We look for the biaxial strain in the (001) plane that brings the minimum direct gap of SiGe (Pmm2) to 0.75 eV (tolerance 0.03 eV), using r2SCAN in GPAW. Runs are possible only at -1.5, 0, +1.5 and +3 %.

We start at +3 % and get 0.48 eV.

The first run uses the setting at one end of the range and gives a value that is too low. Only settings on one side remain, so 0 % comes next. It gives 0.84 eV.

With the target between the values at 0 % and +3 %, the next setting is +1.5 %, between the two. It yields 0.68 eV.

The target, 0.75 eV, falls between two neighbouring settings, 0 % and +1.5 %. Neither result lies within the tolerance, so no setting fits. +1.5 % comes nearest with 0.68 eV. By linear interpolation, the target corresponds to about +0.8 %.

This table collects the runs described above and keeps their original order.

```
strain (%),minimum direct gap (eV)
3,0.48
0,0.84
1.5,0.68
```